Finding the strain along [001] under uniaxial stress that gives RbKHgO2 (I4mm) the wanted minimum direct gap

Here's the question: at which strain along [001] under uniaxial stress does the minimum direct gap of RbKHgO2 (I4mm) reach 1.96 eV, to within 0.01 eV? We answer it with PBE calculations in VASP 6.6.1. Here the choice is fixed in advance: a run is possible at -2.4, -1.2, 0, +1.2 and +2.4 % and at no other setting.

The first run, at +1.2 %, gives 2.00 eV. That's too high, and from one run we can't tell which way to move, so the next run is at 0 %. It gives 2.04 eV.

A straight line through the last two runs hits the target at about +2.4 %. The nearest available setting is +2.4 %, and there we get 1.96 eV. So we are within the tolerance of the target and can stop here.